This search determines the biaxial strain in the (001) plane that brings the density of Ti3CN2 (Immm) to 5.38 g/cm³, within 0.01 g/cm³. Calculations use PBE and are performed in VASP 6.6.1. Runs are available only at the following settings: -2.4, -1.6, -0.8 and 0 %.

Run 1, at 0 %: 5.20 g/cm³. Because stretching a crystal usually lowers its density, and the value obtained so far is too low, the search moves to -1.6 %. This run gives 5.32 g/cm³. A straight line through the last two runs reaches the target at about -2.40 %. The nearest available setting is -2.4 %, which gives 5.38 g/cm³. This meets the target within the tolerance, which concludes the search.